**Search among crystals of three elements for a target maximum zone-centre phonon frequency without LO shift**

Which of 12 crystals of three elements has a maximum zone-centre phonon frequency without LO shift of 612 cm⁻¹, within 20 cm⁻¹? To answer this, I calculated the maximum zone-centre phonon frequency without LO shift of one candidate after another with SevenNet-l3i5 in SevenNet.

Earlier calculations provide the volume per atom for each candidate, as listed in the following table.

```
candidate           volume per atom (Å³)
GaInO3 (R32)                        11.6
SnPb4Se5 (I4/mmm)                   29.7
TiMoN2 (P6_3/mmc)                   10.1
ZrHf3N4 (R-3m)                      11.8
SrSiB12 (P4/mmm)                    10.3
Hg4TeSe3 (Cmmm)                     25.7
Ti7CrN8 (P-3m1)                      9.6
Sn2PbSe3 (P-3m1)                    28.6
BaMnCu2 (P4/mmm)                    19.8
LiTlCo2 (P6_3/mmc)                  14.8
Zn4TeSe3 (P3m1)                     25.2
Al6WMo (P4/mmm)                     15.1
```

Earlier results for crystals of three elements show that those with a larger volume per atom mostly have a lower maximum zone-centre phonon frequency without LO shift. I used this to guide the choice of the next candidate. The maximum zone-centre phonon frequency without LO shift of LiTlCo2, the first candidate, is 324 cm⁻¹. To raise the result, I turned to Ti7CrN8, which has a smaller volume per atom of 9.6 Å³. Its result is 624 cm⁻¹. This crystal is therefore the one I was looking for.